Finding a crystal with a set band gap among crystals that contain silver

Among 12 crystals that contain silver, which reaches a band gap of 2.1 eV to within 0.1 eV? GPAW 26.7.0 calculations with PBE0@PBE, one candidate at a time, will tell. All crystal structures had been relaxed with PBEsol before these calculations.

The mean atomic mass of each candidate, known beforehand, is listed below.

```
candidate  structure  mean atomic mass (u)
GaAgTe2        I-42d                 108.2
Ba2AgSb      Heusler                 126.1
Rb2AgPO4      P2_1/m                  46.7
LuAgS2          R-3m                  86.7
KAgSiO3         C2/c                  37.2
AgNO3            R3c                  34.0
Cs2YAgCl6      Fm-3m                  67.5
KAgGeO3         C2/c                  44.6
AgBr       rock salt                  93.9
Ag2S            Cmcm                  82.6
InAgPt3O8        R3m                  72.0
AgBiSe2         R-3m                 118.7
```

Guide for the choice: in earlier results for crystals that contain silver, the band gap was mostly smaller where the mean atomic mass was higher.

1. KAgSiO3 comes first and gives 3.8 eV.
2. The value exceeds the target, so the next candidate has a higher mean atomic mass. InAgPt3O8, at 72.0 u, gives 3.2 eV.
3. Above the target. Next is AgBr, whose mean atomic mass is higher at 93.9 u, with a result of 2.7 eV.
4. From the last two results, a linear estimate puts the target near a mean atomic mass of 120.2 u. The next candidate is therefore AgBiSe2, with 118.7 u. It gives 1.2 eV.
5. A straight line through the last two results puts the target at a mean atomic mass of about 103.8 u. Nearest among the rest is GaAgTe2 (108.2 u), which gives 1.8 eV.

Outcome after five runs: no hit. The expected range for the mean atomic mass is 93.9 u to 108.2 u, and no candidate left untried lies in it. The value for GaAgTe2 came closest, at 1.8 eV.